Search for a specified effective electron mass among crystals that contain oxygen

The objective is to find, among 10 crystals that contain oxygen, a crystal whose effective electron mass is 0.45 mₑ within 0.01 mₑ. Each candidate is calculated separately with PBE+D3(BJ) in SIESTA.

Values of the band gap from earlier calculations are available for all candidates and are tabulated below.

| candidate | structure | band gap (eV) |
|---|---|---|
| MgCdO2 | R-3m | 1.38 |
| Zn2Cd2GeSnO8 | Pmm2 | 0.42 |
| MgZnO2 | P4/mmm | 1.68 |
| RbAlO2 | Pna2_1 | 3.87 |
| MgZn6CdO8 | Cm | 0.93 |
| MgZnGe2O6 | R3 | 2.63 |
| BPO4 | I-4 | 7.75 |
| Mg2SiH2O5 | Imm2 | 4.33 |
| AlAgO2 | P6_3/mmc | 1.48 |
| MgZn3O4 | Amm2 | 1.48 |

Previous results for crystals that contain oxygen suggest that a larger band gap is mostly accompanied by a larger effective electron mass. The next candidate is chosen on this basis. The initial candidate is MgZn3O4, which gives 0.23 mₑ. Since the result falls short of the target, the next candidate should have a larger band gap. This is MgZnGe2O6 (2.63 eV), which gives 0.26 mₑ. To raise the result, the next crystal has a larger band gap: Mg2SiH2O5, at 4.33 eV. Its calculation gives 0.45 mₑ. The crystal sought has thus been found after three runs.